The aim here is to find the biaxial strain in the (001) plane at which the density of ScN (rock salt) equals 4.112 g/cm³ to within 0.010 g/cm³. The calculations use PBEsol as implemented in Quantum ESPRESSO 7.5. Calculations are available only at 0, +1.5, +3 and +4.5 %.

At 0 %, the starting point, the value is 4.400 g/cm³. So far the value is too high. It is known that stretching a crystal usually lowers its density. The next run accordingly used +3 % and obtained 4.206 g/cm³. From a linear estimate through the last two points, the target lies at about +4.5 %. The next run therefore uses +4.5 % and gives 4.112 g/cm³. This meets the target 4.112 g/cm³ within the tolerance, and no further run is needed.

The following table summarises every run discussed above, listed in the order of execution.

```
strain (%)  density (g/cm³)
0                     4.400
3                     4.206
4.5                   4.112
```